A screen of crystals that contain silver for a desired shear modulus

Among 10 crystals that contain silver, the search is for a crystal with a shear modulus of 47.5 GPa, within 1.0 GPa, and the candidates are taken one by one and calculated with PET-OMAD-S using UPET.

Earlier calculations have already provided the formation energy for every candidate, and these values are collected below.

```
candidate,structure,formation energy (eV/atom)
MgAgN,Pnma,-0.03
Ag3Pt,P6_3/mmc,0.04
NaAg2,cubic Laves,-0.05
GaAg2BSe4,I-4,-0.24
SrAl2Ag2,I4/mmm,-0.25
AgCl,rock salt,-0.42
ScAg2,I4/mmm,-0.33
Al2CuAg,P-6m2,-0.10
AgSbSeS,R3m,-0.18
MgAgSn,half-Heusler,-0.20
```

Previous results for crystals that contain silver suggest a common trend: where the formation energy is higher, the shear modulus is mostly higher as well, and the search draws on this. Starting with Al2CuAg, the calculation gives a shear modulus of 32.7 GPa. This falls short of the target, and the search therefore turns to a crystal with a higher formation energy, namely MgAgN (-0.03 eV/atom). Its result is 47.6 GPa. This crystal thus meets the target of 47.5 GPa, which concludes the search.